Among 10 crystals of four elements, one with an effective electron mass of 0.69 mₑ (tolerance 0.02 mₑ) is sought. The effective electron mass is calculated candidate by candidate using PBE in the unnamed code. Earlier calculations give the following minimum direct gap for the candidates:

| candidate | minimum direct gap (eV) |
|---|---|
| TaInGe2O6 (P4/mmm) | 1.59 |
| YScGa2N4 (Cm) | 1.32 |
| ZrHfPb2O6 (Fm-3m) | 2.36 |
| NaCa2Nb3O10 (P4/mmm) | 2.09 |
| Cd2Pb3Te3Se2 (Cm) | 1.27 |
| MgAg2SiS4 (Pmn2_1) | 1.58 |
| La2ScAlO6 (P-6m2) | 3.34 |
| Li2TaSbO6 (R3) | 3.40 |
| Ba2NaTlI6 (P4/mmm) | 2.63 |
| ZnBe3Hg2Te6 (P3m1) | 0.58 |

In earlier results for crystals of four elements, those with a larger minimum direct gap have mostly had a larger effective electron mass. This trend, which holds for crystals of four elements, is used to guide the choice. Starting with YScGa2N4, the result is 0.18 mₑ. Too low, so Ba2NaTlI6 is chosen next for its larger minimum direct gap of 2.63 eV. Its result is 0.67 mₑ. That matches the target of 0.69 mₑ, and the search stops after two runs.